Which of 17 crystals that contain silicon has a density of 4.596 g/cm³, within 0.100 g/cm³? We calculated the density one candidate at a time with PBE in VASP. We already had the mean atomic mass of each candidate, listed here.

```
candidate         structure  mean atomic mass (u)
Al3Si2I                R-3m                    44
SiC                    R-3m                    20
Si3C4                  P4mm                    19
Si3P2                 P-3m1                    29
In2SiH2              P4/mmm                    52
RbZr2Si3               Pmm2                    59
Al3SiSe4             I4/mmm                    53
Si2C               P6_3/mmc                    23
MoSi5                 F-43m                    39
VSi2                 P4/nmm                    36
NiMoSi3    cubic perovskite                    48
Ni3Si                 Im-3m                    51
Mo3Si4                  R32                    57
Si2Ge3                P-6m2                    55
Co2RuSi3             P4/mmm                    51
BeSi3            Cu3Au type                    23
TaSi3             ReO3 type                    66
```

Among crystals that contain silicon, a higher mean atomic mass has mostly gone with a higher density in earlier results, and this guides which candidate to try.

Starting with VSi2, we obtain 4.271 g/cm³. This is too low, so we turned to a crystal with a higher mean atomic mass: MoSi5, whose mean atomic mass is 39 u, gives 4.613 g/cm³. This lies within the tolerance around the target of 4.596 g/cm³, so this crystal is the one sought, found after two runs.